At which pressure does the band gap of KSi2BO6 (P2_12_12_1) come to 5.618 eV, within 0.020 eV? This is answered by PBEsol calculations carried out in the unnamed code. Results can be obtained at 0, 1.5, 3 and 4.5 GPa and at no intermediate or additional settings.

The first run, at 0 GPa, gives 5.408 eV.

A result below the target was obtained at the very first setting, which lay at one end of the range. Only one direction was therefore left open, and 3 GPa was run next, giving 5.625 eV.

This result lies within the tolerance of the target value, so no further runs were made.